Which of 12 crystals that contain zirconium has a maximum zone-centre phonon frequency without LO shift of 945 cm⁻¹, within 20 cm⁻¹? To answer this, the maximum zone-centre phonon frequency without LO shift was calculated for one candidate at a time with PBEsol in the unnamed code. Earlier calculations provide the mean nearest-neighbour distance of each candidate, as given in the table below.

```
candidate,mean nearest-neighbour distance (Å)
Zr2WSi2 (P4/mbm),2.5486
Zr4SiC3 (P6_3/mmc),2.3507
Zr3O2 (R-3c),2.2388
ZrMoSi2 (R-3m),2.5305
ZrTaNbVC4 (R3m),2.1904
ZrN (rock salt),2.2762
Zr6GeBi2 (P-62m),2.8476
Ca3ZrHf2O9 (P4/mmm),2.2070
ZrHf3N4 (Pm-3m),2.2573
ZrHfSi2O8 (Cm),1.7773
ZrHfO4 (P4/mmm),2.1862
Cs2ZrBr6 (Fm-3m),2.8854
```

In earlier results for crystals that contain zirconium, a larger mean nearest-neighbour distance usually came with a lower maximum zone-centre phonon frequency without LO shift. Candidates were selected with this in mind.

The first candidate is Zr6GeBi2, with a calculated maximum zone-centre phonon frequency without LO shift of 282 cm⁻¹. Since the value falls short, a candidate with a smaller mean nearest-neighbour distance comes next. That is ZrHfSi2O8 (1.7773 Å), which gives 935 cm⁻¹. Hence this crystal is the one being looked for, and no further candidates need to be examined.